# A crystal with a specified mean nearest-neighbour distance from among crystals of the CdI2 type

Calculations with the unnamed code at the r2SCAN+D3(BJ) level were carried out candidate by candidate to find which of 8 crystals of the CdI2 type has a mean nearest-neighbour distance of 2.3881 Å within 0.0300 Å.

The previously known mean atomic masses of the candidates are collected in the following table.

```
candidate  mean atomic mass (u)
GeO2                       34.9
PdSe2                      88.1
HfS2                       80.9
NiS2                       40.9
SnS2                       60.9
PtTe2                     150.1
NiO2                       30.2
CdCl2                      61.1
```

In earlier results for crystals of the CdI2 type, crystals with a higher mean atomic mass mostly had a larger mean nearest-neighbour distance as well, which guides the selection here.

The search starts with NiS2, which yields a mean nearest-neighbour distance of 2.2504 Å. The value lies below the target, and the next candidate, CdCl2, has a higher mean atomic mass of 61.1 u. It yields 2.6392 Å. On a linear estimate, the target should be met at a mean atomic mass near 48.1 u. SnS2, with a mean atomic mass of 60.9 u, is the nearest of the remaining crystals and gives 2.5691 Å. The search therefore concludes without finding a suitable crystal. According to the guiding rule and the values obtained so far, the mean atomic mass of the wanted crystal should lie between 40.9 u and 60.9 u, but every untried candidate lies outside this window. The nearest value, 2.2504 Å, was found for NiS2.